Our target is a strain normal to the plane of -0.484 % for Bi3Te2Se (P3m1), within 0.100 %. We vary the biaxial strain in the (0001) plane and calculate each setting with LDA in CP2K 2026.2. Runs are available at -1, -0.5, +0.5 and +1 % and at no other setting, so the answer must be one of these.

The first run, at -0.5 %, gives 0.614 %. The last value is too high, and a crystal that is stretched in a plane usually gets thinner across it. So we step to +0.5 %, where the calculation returns -0.492 %. That meets the target: at +0.5 % the value is -0.492 %.